The goal here is to find the thickness of a film with (100) faces at which ThSeO (P4/nmm) has an ionisation energy of 4.5 eV, within 0.1 eV. We answer this with r2SCAN, using VASP. You may choose only among 4, 6, 8 and 10 Å, since no other settings can be run.

The first run, at 6 Å, gives 5.0 eV. This is too high, and a single run does not show which way to go. So a second run is made at 4 Å. It gives 6.3 eV. Since the last step went the wrong way, the next run is at 8 Å, on the other side. The result is 4.8 eV. Since the last step fell short of the target, we go on to 10 Å. The result is 4.5 eV. This is within the tolerance, so the search ends after four runs.